Which of 10 films that contain zinc has a band gap of 1.147 eV, within 0.080 eV? The band gap is calculated with PBEsol in VASP, one candidate at a time.

We start from known values. The mean nearest-neighbour distance of each candidate has been calculated before, and the table shows the results.

```
candidate        crystal structure                    film  mean nearest-neighbour distance (Å)
MgZnHgTe3(100)                Imm2                   8.9 Å                                 2.68
Zn2Cu5(001)                   C2/m                  11.6 Å                                 2.48
LiZn3(0001)               P6_3/mmc                   8.6 Å                                 2.67
ZnHgS2(11-20)                  R3m                   4.0 Å                                 2.30
ZrZnO3(11-20)                  R3c                   5.3 Å                                 1.95
LiZn2Hg(0001)                    –  7 Å, Zn at the surface                                 2.77
ZnCo(11-20)                WC type                   3.8 Å                                 2.36
K2Zn6O7(100)              P4_2/mnm                  10.8 Å                                 2.01
ZnO(110)               zinc blende                   8.1 Å                                 1.92
ZnSiBiAs(11-20)                R3m                   4.2 Å                                 2.39
```

Among films that contain zinc, a larger mean nearest-neighbour distance mostly goes with a smaller band gap, according to earlier results. This helps us choose the next candidate.

1. Starting with Zn2Cu5(001), we find a band gap of 0.000 eV.
2. The result is below the target. The next candidate should have a smaller mean nearest-neighbour distance, so we take K2Zn6O7(100) (2.01 Å) and obtain 1.118 eV.

Since this crystal meets the target, the search is finished after two runs.